The aim here is to find the biaxial strain in its plane at which NiTe (single layer) attains a film height of 3.441 Å, to within 0.009 Å. The answer comes from calculations with r2SCAN, run in GPAW. Calculations are available only at the following settings: 0, +1.2, +2.4 and +3.6 %.

The search begins at 0 %, where the result is 3.619 Å. With the extreme setting of the first run giving too high a result, every remaining candidate lay on a single side of it. Of these, +2.4 % was tried next, and the calculation returned 3.497 Å. On a linear estimate from the last two runs, the target lies near +3.5 %. The nearest setting on offer is +3.6 %, with a result of 3.440 Å. This meets the target within the tolerance, and three runs were needed in all.